We search among 12 crystals that contain boron for one whose density equals 5.3 g/cm³ to within 0.2 g/cm³. Each candidate is calculated in turn, using r2SCAN in the unnamed code. We already have the mean atomic mass for all candidates, and it is listed below.

```json
[
  {"candidate": "B3Sb2P (P3m1)", "mean atomic mass (u)": 51.15},
  {"candidate": "LuB2 (P6/mmm)", "mean atomic mass (u)": 65.53},
  {"candidate": "In3BAs2P2 (R3m)", "mean atomic mass (u)": 70.88},
  {"candidate": "MgAl3B8 (C2/m)", "mean atomic mass (u)": 15.98},
  {"candidate": "Ti6GaSiB (P-6)", "mean atomic mass (u)": 43.98},
  {"candidate": "LiAuB2C2 (P-3m1)", "mean atomic mass (u)": 41.59},
  {"candidate": "Ti6Si2B (P-62m)", "mean atomic mass (u)": 39.35},
  {"candidate": "AuBS2 (I-42d)", "mean atomic mass (u)": 67.97},
  {"candidate": "Al5B3N8 (Pm)", "mean atomic mass (u)": 17.46},
  {"candidate": "NdB6 (Pm-3m)", "mean atomic mass (u)": 29.87},
  {"candidate": "Al2InB3Sb3As3 (Cm)", "mean atomic mass (u)": 65.94},
  {"candidate": "Ga2Ni6B (P-62m)", "mean atomic mass (u)": 55.82}
]
```

In earlier results for crystals that contain boron, a higher mean atomic mass has mostly been accompanied by a higher density. We use this trend to decide which of the candidates to examine.

We start with Ti6GaSiB, for which the calculation gives 4.9 g/cm³.

That result is too low, so a crystal with a higher mean atomic mass comes next: B3Sb2P, whose mean atomic mass is 51.15 u. It gives 5.3 g/cm³.

B3Sb2P meets the target with 5.3 g/cm³, after two runs in all.